This entry determines, by calculations with rev-vdW-DF2 in VASP 6.6.1, the biaxial strain in the (0001) plane that brings the maximum zone-centre phonon frequency without LO shift of BN (P-6m2) to 1287.4 cm⁻¹ within 8.0 cm⁻¹. Results can be obtained at -1, 0, +1 and +2 % and at no other setting.

The first calculation, at 0 %, yields 1344.6 cm⁻¹.

With the value too high and only one run available, the direction is unknown, and a second run at -1 % returns 1400.3 cm⁻¹.

Linear estimation from the last two runs suggests +1.0 %. Taking the nearest available setting, +1 %, one obtains 1290.5 cm⁻¹.

The result meets the target within the tolerance, and the search stops here, after three runs.

The complete sequence of runs is tabulated below.

| strain (%) | max. phonon at Γ, no LO shift (cm⁻¹) |
|---|---|
| 0 | 1344.6 |
| -1 | 1400.3 |
| 1 | 1290.5 |